## Setting the share of P replaced by As for a target band gap in MgGeP2 (I-42d)

The task is to find the share of P replaced by As at which MgGeP2 (I-42d) has a band gap of 0.778 eV, within 0.050 eV. Calculations with PBE, run in GPAW, provide the answer. The available runs cover 0, 25, 50, 75 and 100 % and nothing in between.

At 50 %, the first calculation yields 1.063 eV. That is too high, and a single run does not show which way to go, so a second run follows at 100 %. It gives 0.560 eV.

Drawing a straight line through the last two points puts the target near 78 %. The closest setting we can use is 75 %, and it yields 0.799 eV. This lies close enough to the target to end the search.

Listed below, in order of execution, are the runs that the text has just walked through.

```
share replaced (%)  band gap (eV)
50                          1.063
100                         0.560
75                          0.799
```